ZrV2Se5S (P3m1): density against biaxial strain in the (0001) plane

At which biaxial strain in the (0001) plane does the density of ZrV2Se5S (P3m1) reach 5.830 g/cm³, to within 0.010 g/cm³? Calculations with PBE+D3(BJ) in VASP answer this. Calculations are limited to -3.6, -2.4, -1.2 and 0 %.

A first run is made at -1.2 %. It gives 5.755 g/cm³.

-2.4 % is tried next because the value so far is too low and stretching a crystal usually lowers its density. The result is 5.834 g/cm³.

That is within the tolerance, so the search ends here.